We search 12 silver-doped crystals that contain tellurium for one with a maximum gap near the Fermi level of 1.229 eV. A deviation of up to 0.050 eV is accepted. Each candidate is calculated in turn with PBEsol in VASP. We already have the change in volume per atom of each candidate from earlier calculations. The values are as follows.

| candidate | crystal structure | defect | change in volume (%) |
|---|---|---|---|
| CdHg5Te6 | P1 | Ag-doped, cell of 24 atoms | -1.63 |
| Mg3Zn5Te8 | Pmm2 | Ag-doped, cell of 32 atoms | 0.39 |
| Zn2TeSe | P3m1 | Ag-doped, cell of 36 atoms | 0.33 |
| MgHgTe2 | R3m | Ag-doped, cell of 28 atoms | -0.89 |
| MgPb2Te2Se | P3m1 | Ag-doped, cell of 24 atoms | -2.89 |
| ZnBe3Te4 | R3m | Ag-doped, cell of 32 atoms | 1.85 |
| Pb2TeSe | R-3m | Ag-doped, cell of 28 atoms | -2.49 |
| MgZnTe2 | P-4m2 | Ag-doped, cell of 32 atoms | 0.47 |
| MgCdTe2 | P-4m2 | Ag-doped, cell of 32 atoms | -0.64 |
| Cd4Te3Se | R3m | Ag-doped, cell of 32 atoms | -0.89 |
| CdTe | zinc blende | Ag-doped, cell of 32 atoms | -0.93 |
| MgZn2Te3 | P3m1 | Ag-doped, cell of 24 atoms | -1.04 |

Among silver-doped crystals that contain tellurium, a larger change in volume per atom mostly goes with a larger maximum gap near the Fermi level. Earlier results show this. We use it to choose the next candidate.

1. First, Ag-doped Cd4Te3Se is calculated. Its maximum gap near the Fermi level is 0.467 eV.
2. This is below the target. A larger change in volume per atom should help. Ag-doped ZnBe3Te4 has a change in volume per atom of 1.85 %, and its result is 1.458 eV.
3. This result is too high. A crystal with a smaller change in volume per atom is tried next. That is Ag-doped MgZnTe2, with a change in volume per atom of 0.47 %. It gives 1.462 eV.
4. Ag-doped MgZnTe2 did not bring the value closer to the target. The rule of thumb fails in this case. So the change in volume per atom does not settle everything. We go on with the search. Since the result is too high, the next candidate has a smaller change in volume per atom. It is Ag-doped MgCdTe2, whose change in volume per atom is -0.64 %. The calculation gives 1.230 eV.

This value is close enough to 1.229 eV. The search is complete after four runs.